Searching among crystals of space group Cmcm for a prescribed density of states near the Fermi level

Using revTPSS in VASP 6.6.1, we calculate the density of states near the Fermi level of 8 crystals of space group Cmcm in sequence until one reaches 0.335 states/eV per atom within 0.010 states/eV per atom. Before the calculations, each crystal structure was relaxed with r2SCAN. For all candidates, the mean atomic mass is available beforehand:

```
candidate  mean atomic mass (u)
CaSi                         34
LaAu                        168
CaAg                         74
CaSn                         79
ScSi                         37
MgSi                         26
MnHO2                        22
CaCu2Sn2                     81
```

Earlier results for crystals of space group Cmcm show that a higher mean atomic mass mostly goes with a higher density of states near the Fermi level, which guides the choice of candidates.

The search begins with MgSi. Its calculated density of states near the Fermi level is 0.360 states/eV per atom. This is too high, so a crystal with a lower mean atomic mass follows: MnHO2, with 22 u. It gives 0.329 states/eV per atom. The search concludes with this crystal, which matches the target.